The aim is to find the pressure that brings the lattice parameter c of SiC (P6_3mc) to 10.013 Å, within 0.004 Å. We answer this with PBEsol in Quantum ESPRESSO. The available settings are limited to 0, 2, 4 and 6 GPa.

A first run at 0 GPa gives a value of 10.074 Å. So far the result is too high. From physics, pressure usually shortens the lattice parameters. This points to 4 GPa, and the run gives 10.015 Å. This value is within the tolerance, which ends the search.